We look for the thickness of a film with (10-10) faces at which the density of states near the Fermi level of Li5Mg (P-62m) reaches 0.583 states/eV per atom, within 0.004 states/eV per atom, using PBEsol in GPAW. The available settings are 4.6, 9.1, 13.7 and 18.3 Å, and runs are limited to these.

Starting at 18.3 Å, the calculation yields 0.500 states/eV per atom. Since the opening run used a limiting setting and its value was too low, only one side is left to try. Running 9.1 Å next gives 0.551 states/eV per atom. The step went the right way but not far enough, so we go on to 4.6 Å. It gives 0.581 states/eV per atom. Since this falls within the tolerance, no further run is needed.